At what biaxial strain in its plane does the minimum direct gap of GaS (single layer) equal 1.794 eV to within 0.050 eV? This is determined by PBE calculations in GPAW 26.7.0. Calculations are available only at the following settings: 0, +1.5, +3 and +4.5 %.

Starting at 0 %, the result is 2.453 eV.

With +3 %, the next run gives 1.797 eV. This setting was chosen because the first run, made at the outermost available setting, gave a value above the target, which leaves settings on one side only. With this result the target of 1.794 eV is reached within the tolerance, and the search stops.